**Finding the biaxial strain in the (001) plane that gives ZrO2 (Pca2_1) the wanted band gap**

To find the biaxial strain in the (001) plane that brings the band gap of ZrO2 (Pca2_1) to 3.730 eV, within a tolerance of 0.006 eV, a sequence of PBEsol calculations was run with VASP 6.6.1. Calculations are available only at -3, -2, -1 and 0 %, so the answer has to be drawn from these settings.

At 0 %, the initial calculation yields 3.844 eV. A value that is too high at the very end of the range leaves only the settings on one side to be tried, and the search accordingly moved to -2 %, where the result was 3.810 eV.

The last step went in the right direction but not far enough, so the next run is made further on, at -3 %, giving 3.730 eV. As this result falls within the tolerance around the target of 3.730 eV, the search stopped at this point.